### Selecting one of the crystals that contain molybdenum by longitudinal speed of sound

Which of 8 crystals that contain molybdenum has a longitudinal speed of sound of 7.2 km/s, within 0.1 km/s? I calculated the longitudinal speed of sound with r2SCAN in the unnamed plane-wave code, one candidate at a time.

I already had the mean atomic mass for each candidate, as given below.

| candidate | structure | mean atomic mass (u) |
|---|---|---|
| NbMo | CsCl type | 94.4 |
| VMoN2 | P-6m2 | 43.7 |
| WMo | P4/mmm | 139.9 |
| WMoN2 | P-6m2 | 77.0 |
| WMo3 | Fm-3m | 117.9 |
| NbMoN2 | P-6m2 | 54.2 |
| WMo | P4/nmm | 139.9 |
| TaMoN2 | P-6m2 | 76.2 |

For crystals that contain molybdenum, earlier results indicate that a higher mean atomic mass mostly goes with a smaller value of longitudinal speed of sound, and I chose the candidates with this in mind. I started with WMo3, which gives 6.1 km/s. Too low, so I looked for a lower mean atomic mass and took NbMo (94.4 u). The result is 5.9 km/s. Here the result for NbMo went against the rule of thumb, away from the target. Since the mean atomic mass does not settle it, the search continues. Since the result is too low, the next candidate has a lower mean atomic mass. I chose NbMoN2 (54.2 u), which gives 8.4 km/s. A straight line through the last two results puts the target at a mean atomic mass of about 73.5 u. Of the remaining candidates, TaMoN2 comes nearest, at 76.2 u. It gives 7.2 km/s. This crystal meets the target of 7.2 km/s, and I ended the search here.